Goal: a mean nearest-neighbour distance of 2.42 Å (tolerance 0.01 Å) for Ga5Sb2As3 (R3m), by adjusting the pressure. Method: PET-OMAD-S in UPET 0.3.1. I can only run calculations at the following settings: 0, 2, 4 and 6 GPa.

I started at 0 GPa and obtained 2.49 Å.

The last value was too high. Because pressure usually brings the atoms closer together, I chose 2 GPa for the next run, and it gave 2.46 Å.

The linear estimate from the two latest runs is 4.7 GPa. Taking the nearest setting, 4 GPa, I obtained 2.44 Å.

From a straight line through the last two runs I expected the target near 6.0 GPa. The run at 6 GPa, the nearest setting, gave 2.42 Å.

The result lies within the tolerance of the target, so no further runs are needed.